### Adjusting the mean nearest-neighbour distance of KNaZn2F6 (Fm-3m) by pressure

We want to find the pressure at which the mean nearest-neighbour distance of KNaZn2F6 (Fm-3m) comes to 2.155 Å, to within 0.004 Å, and use PET-OMAD-S calculations in UPET for this purpose. We cannot choose the setting freely, because runs are possible only at 0, 3, 6, 9 and 12 GPa.

The first run, at 0 GPa, gives 2.179 Å.
Our current result is too high. We know from physics that pressure usually brings the atoms closer together. This points to 6 GPa as the next setting, and the calculation gives 2.132 Å.
Drawing a straight line through the last two results, we expect the target near 3.1 GPa. We run the closest available setting, 3 GPa, and obtain 2.154 Å.
The result therefore meets the target of 2.155 Å within the tolerance, and we end the search.

The runs described above are listed in the next table in the order in which they were made.

| pressure (GPa) | mean nearest-neighbour distance (Å) |
|---|---|
| 0 | 2.179 |
| 6 | 2.132 |
| 3 | 2.154 |